Reaching a wanted mean nearest-neighbour distance in HfN (rock salt): a scan of the pressure

For HfN (rock salt), the pressure is varied until the mean nearest-neighbour distance reaches 2.249 Å within 0.002 Å, with each run calculated by MACE-MPA-0 in MACE. At settings other than 0, 5, 10 and 20 GPa, no runs could be done.

The first run, at 0 GPa, gives 2.267 Å. Up to this point the value was too high. It is known that pressure usually brings the atoms closer together, so the search moved to 10 GPa and obtained 2.243 Å.

Between 0 GPa and 10 GPa the result passes the target, and a run at 5 GPa within this range gives 2.254 Å. No available setting meets the target. The results for 5 GPa and 10 GPa enclose 2.249 Å, yet both lie outside the tolerance. Of these, 5 GPa comes closest with 2.254 Å. Interpolating in a straight line gives about 7.3 GPa for the setting that would match.